Finding the share of O replaced by N that gives ZnO (wurtzite) the lattice parameter a we want

At what share of O replaced by N does the lattice parameter a of ZnO (wurtzite) reach 3.1918 Å, to within 0.0020 Å? In this example we answer that question with LDA calculations in SIESTA. We are limited to a fixed set of settings here, namely 0, 5.56, 12.5 and 25 %, so no other values can be chosen.

We begin at 0 %, which gives 3.1969 Å. Our first run sat at one end of the range of settings, and the value it gave was too high. The only way forward is towards the other end, so we try 12.5 % next and obtain 3.1857 Å. Fitting a straight line to the last two runs puts the target at about 5.7 %. Running at the nearest available setting, 5.56 %, we obtain 3.1919 Å. This is near enough to 3.1918 Å, so we stop after three runs.